Which of 13 crystals of three elements has a volume per atom of 23.9 Å³, within 0.5 Å³? The volume per atom is calculated with PBE in VASP, one candidate at a time. Below, each candidate is listed with its mean atomic mass, which is known beforehand.

```
candidate	mean atomic mass (u)
Ta6Co16Si7 (Fm-3m)	76.73
TiSiC2 (P3m1)	24.99
Ge2SnPb3 (P3m1)	147.59
EuAl2Si2 (P-3m1)	52.42
LiIn3Pt2 (R3m)	123.59
Mg3ZnO4 (R3m)	25.29
Ge2Pb5C3 (P3m1)	121.73
Fe2Co7Pd (P3m1)	63.06
Y2CrNi5 (R3m)	65.41
YRuBi (half-Heusler)	132.99
LuCoSi2 (Immm)	72.52
La2Ni5Cu5 (Amm2)	74.08
Ga3Sb2P5 (R3m)	60.76
```

In crystals of three elements, as earlier results show, the volume per atom is mostly larger where the mean atomic mass is higher. This points to which candidate to take. The first candidate is Ge2SnPb3, with a volume per atom of 35.5 Å³. To bring the value down, we pick a crystal whose mean atomic mass is lower: La2Ni5Cu5, at 74.08 u. The result is 15.1 Å³. This is too low, so the next candidate should have a higher mean atomic mass: Ge2Pb5C3, with 121.73 u. It gives 24.0 Å³. Its value matches the target of 23.9 Å³ within the tolerance, and the search stops after three runs.